### Searching crystals that contain strontium for a chosen mean nearest-neighbour distance

We look for a crystal among 12 crystals that contain strontium whose mean nearest-neighbour distance is 2.52 Å, within 0.04 Å. The mean nearest-neighbour distance is calculated with PET-OMAD-S, using UPET 0.3.1, for one candidate after the other.

We already have the mean atomic mass for all candidates, as listed below.

| candidate | mean atomic mass (u) |
|---|---|
| SrTi2PbO6 (P4/mmm) | 48.65 |
| SrZn3Cu2 (P6/mmm) | 68.48 |
| Sr2Cu3O5 (Immm) | 44.59 |
| Cs2Sr2Br3Cl3 (P-4m2) | 78.71 |
| Sr2HfSnO6 (P4/mmm) | 56.84 |
| Sr6GaP5 (P6_3/mcm) | 62.53 |
| SrGeTeS6 (P-31m) | 53.36 |
| SrBi (Cmcm) | 148.30 |
| SrW2PbO8 (I-4) | 65.87 |
| Sr3MgSe4 (Pm-3m) | 75.38 |
| SrHgO2 (R-3m) | 80.05 |
| SrGa2P2 (P6_3/mmc) | 57.80 |

In earlier results for crystals that contain strontium, the mean atomic mass and the mean nearest-neighbour distance mostly rise together, so a higher mean atomic mass points to a larger mean nearest-neighbour distance. This guides the choice.

For Sr2HfSnO6, the first candidate, the calculated mean nearest-neighbour distance is 2.20 Å. The value falls short of the target, so we go to a higher mean atomic mass. For Sr3MgSe4 (mean atomic mass 75.38 u), the result is 3.03 Å. The linear estimate from the last two results is a mean atomic mass of about 63.99 u. The closest remaining candidate is Sr6GaP5, with 62.53 u, and it yields 2.75 Å. Too high. The next choice is SrGa2P2, with a lower mean atomic mass of 57.80 u, and it yields 2.55 Å. The result for SrGa2P2 is 2.55 Å, which meets the target. This ends the search.